Finding a crystal with a set transverse speed of sound among crystals of four elements

Among 13 crystals of four elements, we look for one with a transverse speed of sound of 2.432 km/s, to within 0.100 km/s. Calculations use MACE-MPA-0 in MACE 0.3.16, one candidate per run.

Earlier calculations give the following values of mean nearest-neighbour distance for the candidates:

\begin{tabular}{lr}
\hline
candidate & mean nearest-neighbour distance (Å) \\
\hline
NaLi3Nb4N8 (R-3m) & 2.179 \\
La2NiSiO6 (P4/mmm) & 2.001 \\
Zn5CdSeS5 (P3m1) & 2.383 \\
Mg2In2HgSn (Pm) & 3.100 \\
AlGaIn2O6 (Pm) & 1.971 \\
VCrWN3 (P3m1) & 2.069 \\
Al4SbAs2P (I-4) & 2.448 \\
Li2NbCr3O8 (R-3m) & 2.011 \\
NbVCN (Pmm2) & 2.155 \\
Al3Ga2AsP4 (R3m) & 2.385 \\
MgGeSn2O6 (R3) & 2.107 \\
CsSnPbCl5 (Fmmm) & 2.831 \\
TaNb2CN2 (P-3m1) & 2.193 \\
\hline
\end{tabular}

For crystals of four elements, earlier results show that the transverse speed of sound is mostly lower where the mean nearest-neighbour distance is larger. We let this guide the search.

The calculation for Li2NbCr3O8, our first candidate, gives a transverse speed of sound of 3.247 km/s. The last value is too high. A larger mean nearest-neighbour distance points to Zn5CdSeS5, at 2.383 Å, which gives 2.495 km/s. This crystal meets the target, and the search ends after two runs.